# Screening crystals of space group R-3m for a target density

Which of 12 crystals of space group R-3m has a density of 8.08 g/cm³, within 0.20 g/cm³? The density is calculated for one candidate at a time, with PBE in VASP.

The following table lists the candidates with their mean atomic mass, known beforehand.

```
candidate  mean atomic mass (u)
Ta2Si2O                    86.8
AlAs2                      58.9
LuAlAs2                    87.9
GaAlAs2                    61.6
ScAgTe2                   102.0
Rb                         85.5
KLiF2                      21.0
SrZr2O3                    53.0
Sn2TeS                     99.3
TiIrSi4                    58.7
ZnSn2N3                    57.5
La2Ta                     152.9
```

Earlier results for crystals of space group R-3m show a trend. Those with a higher mean atomic mass mostly have a higher density. We use this to guide the choice. The search begins with Rb. Its density is 1.49 g/cm³. The result is below the target. The next choice is La2Ta, with a higher mean atomic mass of 152.9 u. It gives 7.95 g/cm³. This crystal meets the target. The search took two runs.